### Band gap among crystals of three elements

Which of these 13 crystals of three elements has a band gap of 4.49 eV, within 0.30 eV? Each candidate is calculated in turn, with HSEsol in VASP. A relaxation with LDA preceded these calculations. For each candidate the mean atomic mass is available in advance:

| candidate | mean atomic mass (u) |
|---|---|
| NaYF4 (R-3m) | 31 |
| Pb4TeSe3 (Imm2) | 149 |
| Cs2SnCl6 (Fm-3m) | 66 |
| Fe3RhN (Pm-3m) | 57 |
| InCuO2 (P6_3/mmc) | 53 |
| Hg2SnSe4 (I-4) | 119 |
| ScInN2 (P4/mmm) | 47 |
| LiCrO2 (C2/m) | 23 |
| YScO3 (P3m1) | 36 |
| Zn3TeS2 (P3m1) | 65 |
| LiAgO (P6_3/mmc) | 44 |
| AlCuO2 (P6_3/mmc) | 31 |
| RbKCl2 (P4/mmm) | 49 |

Earlier data on crystals of three elements help here. Those with a higher mean atomic mass tend to have a smaller band gap. So the mean atomic mass points to the next candidate.

The first candidate is InCuO2. Its band gap comes out at 1.80 eV. The last result is too low. So a crystal with a lower mean atomic mass is next: LiCrO2, with 23 u. It gives 4.35 eV. This is the crystal that was sought.